MnFePt2 (Pmmm) and its mean nearest-neighbour distance: a scan of strain along [010] under uniaxial stress

The aim is to find the strain along [010] under uniaxial stress at which the mean nearest-neighbour distance of MnFePt2 (Pmmm) reaches 2.647 Å, to within 0.001 Å. This is determined from calculations with PBEsol in VASP. The settings open to calculation are limited to -3, -2, -1 and 0 %.

At 0 %, the first calculation gives 2.655 Å. At this stage the result is too high. It is known that stretching a crystal usually moves its atoms apart, so the search moved to −2 %, which gave 2.640 Å. On a linear estimate from the two latest runs, the target lies near −1.1 %. The nearest setting is −1 %, giving 2.647 Å. With 2.647 Å at −1 %, the target of 2.647 Å is reached. In total, three runs were made.